### Determination of the biaxial strain in the (001) plane at which ZrTiTe2Se2 (P2/m) attains a prescribed volume per atom

For ZrTiTe2Se2 (P2/m), the biaxial strain in the (001) plane is sought at which the volume per atom equals 23.9 Å³ within a tolerance of 0.1 Å³. The calculations are done with PBE+D3(BJ) in VASP. Calculations can be carried out only at the following settings: -2.4, -1.6, -0.8 and 0 %.

At 0 %, the first calculation yields 24.8 Å³. It is known that stretching a crystal usually gives it more volume. As the value so far is too high, the next setting lies on the side this indicates, and the run at -1.6 % gives 24.2 Å³.

Taking the last two runs and assuming a straight line, the target is expected near -2.40 %. The nearest possible setting is -2.4 %, and it gives 23.9 Å³. This is within the tolerance, and the search ends here.

The runs described above are listed in the table below, in the order in which they were carried out.

| strain (%) | volume per atom (Å³) |
|---|---|
| 0 | 24.8 |
| -1.6 | 24.2 |
| -2.4 | 23.9 |